**Searching crystals of four elements for a target band gap**

Among 10 crystals of four elements, one with a band gap of 3.1 eV (tolerance 0.2 eV) is sought. Each candidate is calculated separately, CAM-B3LYP in VASP. Geometry relaxation was done separately, with r2SCAN.

Candidates with their known mean atomic mass:

```
candidate   structure  mean atomic mass (u)
Al3SbAsP           Cm                 51.43
Cu2HgGeS4       I-42m                 66.07
ScGaIn2O6       P-6m2                 44.03
Cu2HgSnSe4      I-42m                 95.28
Al2InP2N         Imm2                 40.79
ZrHf2TiO8        C2/m                 52.01
In2CuAuTe4        I-4                125.07
LuGaIn2O6       P-6m2                 57.03
ZnAlAsS           R3m                 49.84
AlGaAg2S4       I-42m                 55.09
```

In earlier results for crystals of four elements, mean atomic mass and band gap mostly move in opposite directions: a higher mean atomic mass goes with a smaller band gap. The next candidate is chosen on that basis.

1. First candidate: ZnAlAsS, band gap 4.9 eV.
2. Too high, so a crystal with a higher mean atomic mass is next: Cu2HgGeS4 (mean atomic mass 66.07 u). It gives 3.7 eV.
3. The result is too high. Moving to a higher mean atomic mass, Cu2HgSnSe4 at 95.28 u gives 2.6 eV.

After three runs, no crystal was found. The search rule and the results point to a mean atomic mass from 66.07 u to 95.28 u. No remaining candidate lies in that window. Closest so far: Cu2HgSnSe4, with 2.6 eV.